Calculations with WC in SIESTA are used to find, among 13 films that contain silicon, one with a work function of 4.38 eV within 0.06 eV. Each calculation treats a single candidate. The following table lists the candidates together with their mean nearest-neighbour distance, taken from earlier calculations.

| candidate | crystal structure | film | mean nearest-neighbour distance (Å) |
|---|---|---|---|
| PdSi(001) | Pnma | 15.4 Å | 2.4354 |
| NiSi2P3(100) | Imm2 | 3.5 Å | 2.2380 |
| Pt2Si(010) | Pnma | 3.6 Å | 2.3924 |
| W3Mo2Si10(001) | Fmmm | 11.3 Å | 2.5463 |
| TiSi(100) | Cmmm | 9.1 Å | 2.6227 |
| Si3Sn3S2O10(010) | – | 10 Å, S at the surface | 1.9035 |
| PdPtSiGe(100) | Pmn2_1 | 3.6 Å | 2.4375 |
| CoNiSi2(010) | Pmn2_1 | 15.4 Å | 2.2697 |
| TiPdSi2(010) | P2_1/m | 3.5 Å | 2.4740 |
| Co2SiGe(001) | P2_1 | 9.0 Å | 2.2826 |
| Nb3Si3SnAs2(100) | – | 10 Å, Sn at the surface | 2.5937 |
| SrSi2(001) | P4_332 | 9.7 Å | 2.6456 |
| ZrCuSiP(100) | P4/nmm | 3.6 Å | 2.3908 |

The selection relies on a trend found earlier for films that contain silicon: a larger mean nearest-neighbour distance mostly accompanies a smaller work function. The search begins with SrSi2(001). Its work function is 3.36 eV. Since the value is too low, the search moves to a smaller mean nearest-neighbour distance and takes Co2SiGe(001) (2.2826 Å), which yields 4.42 eV. The crystal sought has thereby been found, after two runs in total.